The aim is the strain along [001] under uniaxial stress at which Ta2W2Mo (Fmm2) has a volume per atom of 16.513 Å³, within 0.007 Å³. Runs with rev-vdW-DF2 in CP2K 2026.2 are used to find it. Runs are available only at -2.4, -1.6, -0.8 and 0 %.

The search starts at -1.6 %, which gives 16.471 Å³. So far the value was too low. The next setting, -0.8 %, lies on the side indicated by the fact that stretching a crystal usually gives it more volume. Its result was 16.515 Å³. This meets the target of 16.513 Å³ within the tolerance, and the search stops after two runs. The runs, interpolated, put exactly 16.513 Å³ at about -0.836 %.